The band gap of LiF (rock salt) should reach 10.515 eV, within 0.090 eV. The pressure needed for this is found by PBEsol calculations in PySCF. Calculations are available only at 0, 5, 10, 15 and 20 GPa.

At 10 GPa, the first run yields 10.054 eV. Since the value is too low and one point gives no direction, 20 GPa is tried next, giving 10.875 eV. The last two runs, joined by a straight line, point to about 15.6 GPa. The nearest setting, 15 GPa, gives 10.485 eV. This lies within the tolerance, and the search is complete.